The question is at which biaxial strain in the (0001) plane the volume per atom of Hf2MoN3 (P-3m1) reaches 11.405 Å³. A tolerance of 0.020 Å³ is allowed. Calculations with PBE in VASP 6.6.1 answer it. The search is limited to the settings -1.2, 0, +1.2 and +2.4 %.

A run at +1.2 % comes first. It returns 11.299 Å³. The value so far is too low. We know that stretching a crystal usually gives it more volume. The next setting is therefore +2.4 %. It gives 11.412 Å³. This matches the target of 11.405 Å³ within the tolerance. The search ends after two runs.